**Determination of the pressure at which GaAs (wurtzite) attains a specified lattice parameter a**

Calculations with GFN1-xTB in tblite are used to establish the pressure that gives GaAs (wurtzite) a lattice parameter a of 4.0561 Å, to within 0.0020 Å. No settings other than 0, 0.5, 1 and 2 GPa are available for runs.

A first calculation is made at 0 GPa, with the result 4.0696 Å. Because pressure usually shortens the lattice parameters, a value that is too high indicates on which side the search should continue. Accordingly, 0.5 GPa is tried next, and 4.0564 Å is obtained. The target of 4.0561 Å is thus reached within the tolerance, and the search ends here.